Finding a crystal with a set electronic permittivity among crystals of space group Pmn2_1

To find which of 11 crystals of space group Pmn2_1 reaches an electronic permittivity of 4.041 within 0.200, we ran PBEsol calculations in VASP, one candidate at a time. The band gap of each candidate was already known from earlier calculations and is listed below.

```
candidate  band gap (eV)
LiCuCl2              1.6
ScInN2               1.5
AgBiF4               2.1
AlHO2                6.0
LiCuBr2              1.4
SiCN2                1.4
CdSO4                3.3
LiCuI2               2.0
GaAlP2               1.4
Li3VO4               4.0
RbNaLi2O2            1.6
```

Earlier results had shown that, for crystals of space group Pmn2_1, the band gap and electronic permittivity mostly move in opposite directions, a larger band gap going with a lower electronic permittivity. This informed the choice.

We started with RbNaLi2O2, which gave 3.129.

The result fell short of the target, so we went to LiCuBr2, whose band gap of 1.4 eV is smaller. It gave 4.070.

This was the crystal we were looking for, so the search ended after two runs.